Finding the pressure that gives SnGeSiC (Pmm2) a chosen lattice parameter b

For SnGeSiC (Pmm2), we want the pressure that gives a lattice parameter b of 3.881 Å within 0.006 Å. Calculations with PBE in VASP settle this. Keep in mind that runs can be done only at 0, 4, 8 and 16 GPa.

The search begins with a run at 4 GPa, which gives 3.956 Å. Because pressure usually shortens the lattice parameters, a value that is too high calls for 16 GPa next. This run gives 3.879 Å.

This is within the tolerance, so the search ends here. Interpolation between the runs gives about 15.69 GPa for exactly 3.881 Å.